Which biaxial strain in the (001) plane gives Al2GeSe (I-42d) a minimum direct gap of 1.798 eV, within 0.010 eV? Runs with HSE06 in VASP settle this. All structures were first relaxed using r2SCAN. Only 0, +1, +2 and +3 % may be used as settings for the runs.

At 0 % the result is 2.028 eV. The first run, at the outermost setting, gave a value that is too high. With that, the search can only move in one direction. Next comes +2 %, with a result of 1.879 eV. A linear estimate from the last two runs puts the target near +3.1 %. We take the closest setting, +3 %, and obtain 1.797 eV. That lies within the tolerance, and the search is complete after three runs.

For reference, all of the runs are set out below in the order in which they were made.

```
strain (%),minimum direct gap (eV)
0,2.028
2,1.879
3,1.797
```